**The biaxial strain in the (001) plane that gives ZrTiPb2O6 (Amm2) a chosen mean nearest-neighbour distance**

Task: find the biaxial strain in the (001) plane at which the mean nearest-neighbour distance of ZrTiPb2O6 (Amm2) reaches 2.045 Å, within 0.001 Å. Calculations with MACE-MPA-0 in MACE 0.3.16 answer this. At 0, +1.5, +3 and +4.5 % a run is possible, and at no other setting.

The first run, at +3 %, gives 2.039 Å. So far the result is too low, and stretching a crystal usually moves its atoms apart. That points to +4.5 %, which gives 2.044 Å. Close enough to 2.045 Å. The search stops after two runs.